# Finding the pressure that gives MgZn3O4 (Cm) a target lattice parameter c

The aim is to find the pressure that brings the lattice parameter c of MgZn3O4 (Cm) to 5.58 Å, within 0.01 Å. Each run is a PBEsol calculation in VASP 6.6.1. For reference, the available settings are 0, 2.5, 5 and 7.5 GPa, and no others.

A first run is made at 0 GPa. The result is 5.61 Å.
It is known that pressure usually shortens the lattice parameters. With the current value too high, the next setting to try is 5 GPa, which yields 5.55 Å.
A straight line through the last two runs reaches the target at about 2.5 GPa. The nearest available setting is 2.5 GPa, which gives 5.58 Å.
This falls within the tolerance, so the search is complete.